Matching a desired formation energy across crystals that contain tungsten

Calculations with UPET at the PET-OMat-S level were carried out candidate by candidate to find which of 10 crystals that contain tungsten has a formation energy of -0.3797 eV/atom within 0.0100 eV/atom.

From earlier calculations, the mean nearest-neighbour distance is available for all candidates. These values are listed below.

| candidate | structure | mean nearest-neighbour distance (Å) |
|---|---|---|
| TiW2CN2 | P-6m2 | 2.171 |
| WMo6 | Fmmm | 2.737 |
| NbW2Si5Sn | Cm | 2.645 |
| W2MoSi6 | Immm | 2.608 |
| NbWMo | Fmm2 | 2.738 |
| Ta2W | I4/mmm | 2.797 |
| NbWMo | I4mm | 2.762 |
| ZrHfWMo3 | R3m | 2.838 |
| NbVWSi6 | I4mm | 2.589 |
| W3Si4Ge2 | Fmm2 | 2.624 |

Since earlier results for crystals that contain tungsten show that a larger mean nearest-neighbour distance mostly goes with a higher formation energy, the candidates are chosen with this in mind.

Calculated first, ZrHfWMo3 has a formation energy of -0.1432 eV/atom. Being too high, this led us to a candidate with a smaller mean nearest-neighbour distance, namely NbW2Si5Sn (2.645 Å), for which the calculation gives -0.2000 eV/atom. The value lies above the target, and the next candidate, NbVWSi6, has a smaller mean nearest-neighbour distance of 2.589 Å. It yields -0.3867 eV/atom. The search therefore ends with this crystal, which is the one that was sought.